In search of the right biaxial strain in the (001) plane: the density of FeCo2SnC (P4/mmm)

At which biaxial strain in the (001) plane does the density of FeCo2SnC (P4/mmm) reach 8.923 g/cm³, within 0.010 g/cm³? Calculations with PBE in VASP 6.6.1 are used to answer this question. Calculations are available only at the following settings: -0.75, 0, +0.75 and +1.5 %.

Starting at 0 % gives a value of 8.848 g/cm³. It is well established that stretching a crystal usually lowers its density. As the current result was too low, the setting −0.75 % was the sensible next choice, and it returned 8.929 g/cm³. The search is complete after two runs: at −0.75 % the value is 8.929 g/cm³, within the tolerance. Interpolation suggests that the precise value of 8.923 g/cm³ lies at around −0.694 %.